We seek the biaxial strain in the (0001) plane at which MoTeS (R3m) attains a density of 6.51 g/cm³, within 0.02 g/cm³, using vdW-DF-cx calculations in SIESTA 5.4.2. Calculations are, however, available only at -1.2, 0, +1.2 and +2.4 %, so the answer must be drawn from these settings alone.

The first run, at 0 %, gives 6.67 g/cm³. +1.2 % is the setting taken next. The reasoning is straightforward: the value is at present too high, and stretching a crystal usually lowers its density. At +1.2 % the calculation gives 6.57 g/cm³. Taking the last two results to lie on a straight line gives an estimate of about +1.9 %, and the run is made at the nearest available setting, +2.4 %. It gives 6.47 g/cm³. Between the neighbouring settings +1.2 % and +2.4 % the result passes through the target of 6.51 g/cm³, but neither setting brings it within the tolerance. The nearest result is that of +2.4 %, namely 6.47 g/cm³. Interpolating linearly, the target would be reached at approximately +1.9 %.